### Finding the pressure that gives LuTaO4 (P-4m2) the wanted lattice parameter c

For LuTaO4 (P-4m2), I look for the pressure that brings the lattice parameter c to 5.3084 Å, with a tolerance of 0.0100 Å. Each run is a PBE calculation in CP2K 2026.2. The settings at which I am able to carry out runs are 0, 5, 10 and 15 GPa.

At 0 GPa the calculation gives 5.3866 Å.

My result is too high at this point. Since pressure usually shortens the lattice parameters, the next setting should be 5 GPa. It gives 5.3060 Å.

That meets the tolerance, and the search is complete.

If I interpolate between the runs, the value of exactly 5.3084 Å lies at about 4.85 GPa.